**Finding the biaxial strain in the (001) plane that gives HfO2 (P2_1/c) the wanted band gap**

The task is to find out at which biaxial strain in the (001) plane the band gap of HfO2 (P2_1/c) equals 5.83 eV, within 0.01 eV, using calculations with HSE06@PBE in GPAW 26.7.0. Keep in mind that the structures were first relaxed with r2SCAN, and only then were the values calculated with another method. The available settings are -1.2, 0, +1.2 and +2.4 %, and runs can only be done at these values.

Our first run is at 0 %. It gives 5.91 eV. Since the value is too high and we do not yet know which way to go, we add a run at +2.4 %, which gives 5.83 eV. We have hit the target of 5.83 eV closely enough, so no more runs are needed. In total the search took two runs.